The aim is to find the pressure that brings the band gap of H2C4SN (P2_1/c) to 2.68 eV, to within 0.02 eV. Calculations use r2SCAN+D3(BJ) in the unnamed code. Any run has to use one of 0, 1.5, 3, 4.5 and 6 GPa.

We start at 0 GPa and obtain 3.09 eV. Since the opening run used a limiting setting and its value was too high, only one side is left to try. Running 3 GPa next gives 2.81 eV. The linear estimate from the last two runs is about 4.4 GPa. At 4.5 GPa, the nearest setting available, the result is 2.69 eV. That is close enough to the target of 2.68 eV, and the search stops here.